# Effective hole mass screening across crystals that contain bromine

Among 10 crystals that contain bromine, I searched for an effective hole mass of 0.421 mₑ within 0.030 mₑ, running PBEsol in GPAW for one candidate at a time. For reference, here is the band gap of every candidate, taken from earlier calculations:

\begin{tabular}{lrr}
\hline
candidate & structure & band gap (eV) \\
\hline
RbK5Br6 & C2/m & 4.33 \\
Cs2Tl2Br3Cl3 & Fmm2 & 0.36 \\
K2SnPbIBr5 & Pmmm & 0.54 \\
Rb2Sn2BrCl5 & Cmmm & 0.53 \\
Cs2Pb2BrCl5 & I4/mmm & 1.61 \\
Cs2BaSnBr2Cl4 & I4/mmm & 3.06 \\
Ag2SeBr6 & Fm-3m & 0.73 \\
Cs2Sn2BrCl5 & Cmmm & 0.43 \\
Li6IBrCl4 & Cmmm & 5.00 \\
RbPbI2Br & Pmmm & 2.00 \\
\hline
\end{tabular}

Previous results for crystals that contain bromine say that a larger band gap mostly means a larger effective hole mass, at least within this group. The search relies on that.

Starting with Cs2Sn2BrCl5, the effective hole mass comes out as 0.055 mₑ. Since the value is too low, a larger band gap is needed. RbPbI2Br, with 2.00 eV, gives 0.384 mₑ. The result is too low. Cs2BaSnBr2Cl4, whose band gap is 3.06 eV and so larger, gives 0.527 mₑ. Nothing found. Going by the data collected and the rule the search follows, the window for band gap is 2.00 eV to 3.06 eV, and no remaining candidate sits inside it. The nearest value came from RbPbI2Br: 0.384 mₑ.